Problem: which of 11 crystals that contain gallium has an effective electron mass of 0.05 mₑ within 0.01 mₑ? The effective electron mass is calculated one candidate at a time with LDA in GPAW 26.7.0. All calculations use structures previously relaxed with PBEsol.

Values of minimum direct gap for the candidates, from earlier calculations:

| candidate | structure | minimum direct gap (eV) |
|---|---|---|
| AlGa5N6 | Cm | 2.2 |
| Li2Ga2TeO3 | C2 | 1.8 |
| AlGa2In3P6 | C222 | 1.1 |
| GaN | wurtzite | 2.1 |
| AlGaCu2O4 | P-3m1 | 2.1 |
| AlGa3O6 | Cm | 2.7 |
| Ga5In3N8 | Pm | 0.9 |
| Ga2CdO4 | Cc | 1.0 |
| Ga3AlAs4 | P3m1 | 0.6 |
| Ga3As2P | Pmm2 | 0.7 |
| YAl4Ga3N8 | Pm | 2.7 |

The choice is guided by earlier results for crystals that contain gallium, in which a larger minimum direct gap was mostly accompanied by a larger effective electron mass. Calculation begins with AlGa3O6, which gives 0.28 mₑ. The value is above the target, which calls for a smaller minimum direct gap. Li2Ga2TeO3, at 1.8 eV, gives 0.36 mₑ. Contrary to the guide, Li2Ga2TeO3 moves the result away from the target. The minimum direct gap is therefore not the only factor, and the search goes on. Since the value lies above the target, Ga3AlAs4 is chosen for its smaller minimum direct gap of 0.6 eV. It yields 0.04 mₑ. This is the crystal sought. The search is complete after three runs.